This entry determines, by calculations with Stillinger-Weber in LAMMPS 22 Jul 2025, the strain along [010] under uniaxial stress that brings the volume per atom of ZnCdSeS (Pmm2) to 23.88 Å³ within 0.02 Å³. Calculations are available at the following settings only: 0, +1.2, +2.4 and +3.6 %.

A first run at 0 % gives 23.75 Å³.

The search has so far produced a value that is too low. Because stretching a crystal usually gives it more volume, it proceeds to +2.4 %, where the result is 24.02 Å³.

Linear estimation from the last two runs suggests +1.2 %. Taking the nearest available setting, +1.2 %, one obtains 23.89 Å³.

This falls within the tolerance of the target, so the search ends.